**A crystal with a chosen maximum zone-centre phonon frequency without LO shift among crystals of space group Pm that contain antimony**

The question is which of 12 crystals of space group Pm that contain antimony has a maximum zone-centre phonon frequency without LO shift of 207 cm⁻¹, to within 10 cm⁻¹. We answer it with PET-MAD-S 1.6 calculations in UPET 0.3.1, one candidate at a time. For each candidate, the bulk modulus is known from earlier calculations and appears in the table below.

<table>
<tr><th>candidate</th><th>bulk modulus (GPa)</th></tr>
<tr><td>In3Ag3BiSb</td><td>51</td></tr>
<tr><td>Ga6Sb3AsP2</td><td>59</td></tr>
<tr><td>Al2GaIn5Sb2As6</td><td>56</td></tr>
<tr><td>Ga2In2SbN3</td><td>96</td></tr>
<tr><td>Ga4Sb2AsP</td><td>58</td></tr>
<tr><td>Ga3In3Sb5P</td><td>48</td></tr>
<tr><td>Al6Sb3As2P</td><td>60</td></tr>
<tr><td>Al4Sb2AsP</td><td>60</td></tr>
<tr><td>InBSbAs</td><td>70</td></tr>
<tr><td>GaIn2Sb2As</td><td>48</td></tr>
<tr><td>In6Sb3As2P</td><td>50</td></tr>
<tr><td>Ga8Sb2As3P3</td><td>64</td></tr>
</table>

Earlier results for crystals of space group Pm that contain antimony show that those with a higher bulk modulus mostly have a higher maximum zone-centre phonon frequency without LO shift, and this trend guides the choice among the candidates.

Starting with Ga2In2SbN3, we find a maximum zone-centre phonon frequency without LO shift of 661 cm⁻¹. Since the result is too high, the next candidate has a lower bulk modulus. For In3Ag3BiSb (51 GPa), we obtain 165 cm⁻¹. The last two results place the target at a bulk modulus of about 55 GPa on a straight line. Nearest among the remaining crystals is Al2GaIn5Sb2As6 (56 GPa), which gave 361 cm⁻¹. Search terminated without result. From the results so far and the search rule, the sought crystal should have a bulk modulus between 51 GPa and 56 GPa. None of the untried candidates falls in this interval. Closest value obtained: 165 cm⁻¹, for In3Ag3BiSb.